# FeCoNi (P3m1): strain along [0001] under uniaxial stress required for a given uniaxial stress

The strain along [0001] under uniaxial stress is sought at which the uniaxial stress of FeCoNi (P3m1) comes to 10.449 GPa, within 1.000 GPa. The uniaxial stress is calculated with PBEsol in VASP 6.6.1. Restriction: the setting is limited to -3, -1.5, +1.5 and +3 %.

Starting at +1.5 %: 5.062 GPa.

Result so far: too low. Known relation: more stretching needs more tensile stress. Next setting accordingly: +3 %. Value: 9.810 GPa.

The target is 10.449 GPa, and this result is within the tolerance. Total: two runs.